Finding the pressure that gives Si3N4 (Fd-3m) a chosen minimum direct gap

At which pressure does the minimum direct gap of Si3N4 (Fd-3m) reach 4.820 eV, within 0.004 eV? HSE06@PBE calculations in GPAW answer this. The calculations start from structures already relaxed with PBEsol. The set of possible settings consists of 0, 1.5, 3, 4.5 and 6 GPa and nothing in between.

We begin with 0 GPa. The result is 4.764 eV. We start at the end of the available settings, and the value comes out too low. The remaining settings all lie on one side, so we take 3 GPa next and find 4.806 eV. The linear estimate from the last two runs points to about 4.0 GPa. We run at 4.5 GPa, the closest available setting, and obtain 4.827 eV. No available setting meets the tolerance. The neighbours 3 GPa and 4.5 GPa bracket the target 4.820 eV, and 4.5 GPa comes closest with 4.827 eV. Linear interpolation between them puts the target at about 4.0 GPa.